## Crystals of space group Cm: selection by band gap

Target: band gap of 1.7 eV, tolerance 0.2 eV, among 13 crystals of space group Cm. Band gap is computed per candidate, using AM05 in VASP. Geometry came from a prior PBE relaxation. Available beforehand: mean atomic mass for every candidate.

```json
[
  {"candidate": "HfTiGe2O8", "mean atomic mass (u)": 42},
  {"candidate": "GaIn2As3", "mean atomic mass (u)": 87},
  {"candidate": "AlB5P6", "mean atomic mass (u)": 22},
  {"candidate": "TaVO5", "mean atomic mass (u)": 45},
  {"candidate": "AlGa2As3", "mean atomic mass (u)": 65},
  {"candidate": "Al2GaAs2P", "mean atomic mass (u)": 51},
  {"candidate": "WMoN2", "mean atomic mass (u)": 77},
  {"candidate": "Al2Ga3InN6", "mean atomic mass (u)": 38},
  {"candidate": "La2SiGeO7", "mean atomic mass (u)": 45},
  {"candidate": "TaNbSe5", "mean atomic mass (u)": 96},
  {"candidate": "TaSi3C4", "mean atomic mass (u)": 39},
  {"candidate": "GaIn3P4", "mean atomic mass (u)": 67},
  {"candidate": "Sc2SiGeO7", "mean atomic mass (u)": 28}
]
```

For crystals of space group Cm, a higher mean atomic mass has mostly gone with a smaller band gap in earlier results. That trend steers the selection. First candidate: TaNbSe5. Band gap: 0.5 eV. The result is below target, so WMoN2, with a lower mean atomic mass of 77 u, is next. It gives 0.0 eV. WMoN2 breaks the rule of thumb. Other factors besides mean atomic mass matter here. Result too low. Next candidate Al2GaAs2P, mean atomic mass 51 u, lower than before. Result 1.4 eV. This lies below the target. A crystal with a lower mean atomic mass is tried next: TaVO5, at 45 u. The result is 1.6 eV. Target met. This crystal ends the search after four runs.